The question is which of 10 crystals that contain niobium has a Debye temperature of 483.86 K, within 5.00 K. The Debye temperature is calculated for one candidate at a time with MACE-MPA-0 in MACE.

Below are the candidates together with their mean atomic mass, which is known already.

| candidate | structure | mean atomic mass (u) |
|---|---|---|
| TaNbC2 | Pmm2 | 74.47 |
| Nb2AsP | Cc | 72.93 |
| Ta2NbP3 | Pmc2_1 | 91.29 |
| HfTiNb2N4 | P2/m | 58.52 |
| NbWMo2 | Heusler | 117.16 |
| NbVPC | R3m | 46.71 |
| Sr2NbSnO6 | P4/mmm | 48.29 |
| Nb2AsP | Pmm2 | 72.93 |
| Sr2HfNbO6 | P4/mmm | 54.26 |
| Rb2TaNbO6 | Fm-3m | 54.08 |

In earlier results for crystals that contain niobium, those with a higher mean atomic mass have mostly had a lower Debye temperature, and this guides the choice here.

First up is Sr2HfNbO6, with a result of 493.26 K. That is too high, so the next candidate should have a mean atomic mass that is higher: HfTiNb2N4, with 58.52 u. It gives 545.57 K. For HfTiNb2N4 the value went the wrong way despite the rule of thumb, which shows that the mean atomic mass alone does not decide the outcome. Even so, the search goes on. Being too high, this calls for a candidate with a mean atomic mass that is higher. Nb2AsP (Cc), at 72.93 u, gives 486.11 K. Since this meets the target value 483.86 K, the search is finished.